The task is to find the pressure at which TiWO5 (Pm) has a lattice parameter c of 7.31 Å, to within 0.01 Å, using calculations with PBE in SIESTA 5.4.2. Only 0, 2.5, 5 and 7.5 GPa are available as settings for the runs, and any answer must be chosen from among them.

The first calculation, at 0 GPa, yields 7.46 Å. Since the value is too high and pressure usually shortens the lattice parameters, there is no need to test settings on the other side. The next run, at 5 GPa, produces 7.28 Å.

Since the results at 0 GPa and 5 GPa bracket the target, the next run is at 2.5 GPa, in between, and gives 7.35 Å. The search ends without a match. The neighbouring settings 2.5 GPa and 5 GPa give results on either side of the target of 7.31 Å, but neither falls within the tolerance. The closer of the two is 5 GPa, with 7.28 Å, and a straight line between the two results would reach the target at about 3.9 GPa.